In this example we ask which of 12 crystals that contain lithium has a mean nearest-neighbour distance of 1.9963 Å, within 0.0400 Å. The mean nearest-neighbour distance is calculated for one candidate at a time, using r2SCAN in VASP. The following table lists the known mean atomic mass of each crystal.

| candidate | structure | mean atomic mass (u) |
|---|---|---|
| Li3ZnAg4 | Im-3m | 65 |
| K2LiF6 | P-62m | 22 |
| KLiSn4I10 | I422 | 112 |
| LiGa3 | Cu3Au type | 54 |
| LiCu2Si | Heusler | 41 |
| LiTi2AlO6 | P4/mmm | 23 |
| Li3SbTe4 | Cmmm | 82 |
| Li4NF | R-3m | 10 |
| LiO | C2/m | 11 |
| Rb2LiInCl6 | R-3m | 51 |
| LiBiS2 | P4/mmm | 70 |
| Li2IBr | P4/mmm | 55 |

For crystals that contain lithium, earlier results suggest a simple rule: where the mean atomic mass is higher, the mean nearest-neighbour distance is mostly larger as well. We let this rule guide the search.

To begin with, we calculate Li3SbTe4 and find a mean nearest-neighbour distance of 2.9853 Å.

This is too high, so we next choose a crystal with a lower mean atomic mass: LiO, whose mean atomic mass is 11 u. It gives 1.7316 Å.

A linear estimate from the last two results suggests a mean atomic mass of roughly 26 u. Among those left, LiTi2AlO6 is the nearest, at 23 u. Its result is 2.0255 Å.

This crystal meets the target within the tolerance, which concludes the search.